## Search among films with (0001) faces that contain rhodium for a set work function

There are 8 films with (0001) faces that contain rhodium. We need one with a work function of 5.330 eV within 0.020 eV. Each candidate is run separately with PBEsol in GPAW 26.7.0. From earlier calculations, the mean nearest-neighbour distance of every candidate is known. It is listed below.

```
candidate      crystal structure                    film  mean nearest-neighbour distance (Å)
Rh(0001)                     hcp                  10.8 Å                                 2.65
FeRh(0001)                     –  9 Å, Fe at the surface                                 2.55
Rh3W(0001)              P6_3/mmc                   8.7 Å                                 2.58
RhIr(0001)                     –  9 Å, Ir at the surface                                 2.65
PdRh(0001)                     –  9 Å, Pd at the surface                                 2.66
Cu6RhSn(0001)                  –  8 Å, Rh at the surface                                 2.57
Rh3Si2(0001)               P-3m1                  20.2 Å                                 2.40
Rh2O3(0001)                 R-3c                   4.6 Å                                 1.92
```

Guide for the choice: among films with (0001) faces that contain rhodium, a larger mean nearest-neighbour distance has mostly come with a larger work function in earlier results. RhIr(0001) is calculated first and gives 5.671 eV. Too high. We choose Rh3Si2(0001), with a smaller mean nearest-neighbour distance of 2.40 Å. It gives 4.788 eV. A linear estimate puts the target at about 2.55 Å in mean nearest-neighbour distance. The nearest candidate left is FeRh(0001), with 2.55 Å. Result: 4.612 eV. FeRh(0001) went the wrong way. So the mean nearest-neighbour distance is not all that counts. We go on. To bring the value up, I go to a crystal with a larger mean nearest-neighbour distance: Rh3W(0001) (2.58 Å). It gives 5.349 eV. That matches the target of 5.330 eV. This is the crystal sought.